Finding among crystals that contain zinc a crystal with a given effective hole mass

The target is an effective hole mass of 0.88 mₑ, within 0.02 mₑ, and the candidates are 12 crystals that contain zinc. Calculations with GLLB-SC in GPAW are run for one candidate after another. The calculations start from structures that were relaxed earlier with PBE. The table below lists the minimum direct gap of each candidate, taken from earlier calculations.

| candidate | minimum direct gap (eV) |
|---|---|
| Zn2Be2SeS3 (P3m1) | 3.368 |
| MgZnCd2S4 (I-4) | 3.320 |
| MgZnO2 (R-3m) | 4.895 |
| Zn3SeS2 (P3m1) | 2.560 |
| ZnCdTe2 (R3m) | 1.194 |
| Y4MgZnSe8 (F-43m) | 1.843 |
| Li2ZnSnSe4 (I-4) | 2.759 |
| Zn5PbSe6 (P3m1) | 2.028 |
| Na2ZnS2 (P2_1/c) | 4.522 |
| ZnO (wurtzite) | 2.242 |
| Mg3Zn2Be3S8 (C2/m) | 3.211 |
| ZnCd4HgS6 (Cm) | 1.826 |

In earlier results for crystals that contain zinc, the effective hole mass mostly rises with the minimum direct gap, so that a larger minimum direct gap goes with a larger effective hole mass. The candidates are chosen accordingly. The first crystal to be calculated is MgZnCd2S4, and the result is 0.51 mₑ. To bring the value up, the next candidate should have a larger minimum direct gap. The choice is Na2ZnS2, at 4.522 eV, which gives 0.88 mₑ. This crystal is the one that was looked for, so the search ends here.